Target: a transverse strain of -0.266 % (within 0.060 %) for ScInN2 (R-3m). The strain along [0001] under uniaxial stress is varied and each setting is calculated with PBE in VASP. Calculations are available only at -3, -1.5, +1.5 and +3 %.

At -1.5 %, the starting point, the result is 0.302 %. The value so far is too high. Since a crystal that is stretched in one direction usually shrinks across it, the next run uses +3 %, which gives -0.514 %. A straight line through the last two runs reaches the target at about +1.6 %. The nearest available setting, +1.5 %, gives -0.272 %. The result lies within the tolerance, and the search stops here.